**Finding the pressure at which KNaAl2Ge2 (P4mm) reaches a target volume per atom**

At what pressure does KNaAl2Ge2 (P4mm) reach a volume per atom of 23.4 Å³, within 0.2 Å³? Calculations with PET-OMAD-S in UPET 0.3.1 can answer that, as follows. The set of settings is fixed at 0, 2, 4, 6 and 8 GPa, and runs outside that set are not possible.

The first calculation is at 4 GPa and yields 20.9 Å³. So far the result is too low, and because pressure lowers the volume per atom, the search moves to 2 GPa. That run gives 21.9 Å³. The linear estimate from the last two runs is about -1.0 GPa. The nearest setting I can use is 0 GPa, and it gives 23.5 Å³. That counts as a match for the target, and the search is finished after three runs.